Our question is simple to state: what biaxial strain in the (0001) plane brings the volume per atom of AlBAs2 (R3m) to 18.04 Å³, to within 0.05 Å³? Calculations with PBEsol in Quantum ESPRESSO 7.5 will tell us. Runs are available at -0.8, 0, +0.8 and +1.6 % and at no other settings.

Starting at 0 %, the calculation returns 18.17 Å³. The result is too high, and stretching a crystal usually gives it more volume. Following that, we choose -0.8 % for the next run and obtain 17.93 Å³. No setting reaches the target within the tolerance. The target of 18.04 Å³ lies between the results for the neighbouring settings -0.8 % and 0 %, but neither result is close enough. The closest is -0.8 %, with 17.93 Å³. A straight line between the two results reaches the target at about -0.43 %.